### Screening crystals of space group R3m by minimum direct gap

The aim is to find, among 11 crystals of space group R3m, one with a minimum direct gap of 0.529 eV, give or take 0.070 eV. Candidates are calculated one by one with PBEsol in VASP.

Each candidate's mean atomic mass is already available. Here they are.

| candidate | mean atomic mass (u) |
|---|---|
| In4CdP4Se | 77.5 |
| Al4CdAs4S | 55.2 |
| InAgBr2 | 95.6 |
| AlGa6As7 | 69.3 |
| Al2AsP | 40.0 |
| Zn3Cd5Se7S | 83.9 |
| ScGaO3 | 32.5 |
| Al4Sb3As | 68.5 |
| GaB4N5 | 18.3 |
| GaInGeO4 | 45.9 |
| Zn4PbSeS4 | 67.6 |

Among crystals of space group R3m, a higher mean atomic mass has mostly gone with a smaller minimum direct gap in earlier results. That is used here to pick candidates.

The first candidate is Al4CdAs4S, with a minimum direct gap of 1.444 eV. That is too high, so a crystal with a higher mean atomic mass is next: Zn3Cd5Se7S, whose mean atomic mass is 83.9 u. It gives 0.529 eV. This is the crystal we were looking for, found after two runs.